The target is a band gap of 0.73 eV, within 0.05 eV. The candidates are 8 crystals of three elements. Each is calculated in turn with SCAN in VASP 6.6.1. Before these calculations, the structures had been relaxed with PBEsol.

We already know the mean atomic mass of every candidate. The table lists these values.

```
candidate  structure  mean atomic mass (u)
TaVO5           P2/m                    45
HfVN2          P-6m2                    64
Cd2SeS         P-4m2                    84
ZnHgO2          P3m1                    74
Ga3In4Sb7        R3m                   109
Si3N2O3       Cmc2_1                    20
Y3As2P          Immm                    75
Ga2InN3         P3m1                    49
```

The choice rests on earlier results for crystals of three elements. There, a higher mean atomic mass mostly comes with a smaller band gap. We start with ZnHgO2. The result is 0.00 eV. The value is too low. We choose Ga2InN3, whose mean atomic mass is lower, at 49 u. It returns 0.72 eV. The result meets 0.73 eV. So this crystal is the answer.